The pressure required for a chosen volume per atom in ZrNCl (R-3m)

Our task is to locate the pressure that brings the volume per atom of ZrNCl (R-3m) to 17.167 Å³, within 0.060 Å³, by means of PBE+D3(BJ) calculations in VASP. Calculations are available only at the following settings: 0, 1.5, 3 and 4.5 GPa.

At 3 GPa, the initial run gives 16.303 Å³.

Because pressure lowers the volume per atom, a result that is too low tells us on which side of the current setting to look. The next run uses 0 GPa and yields 17.180 Å³.

This value is close enough to 17.167 Å³, and the search is complete after two runs.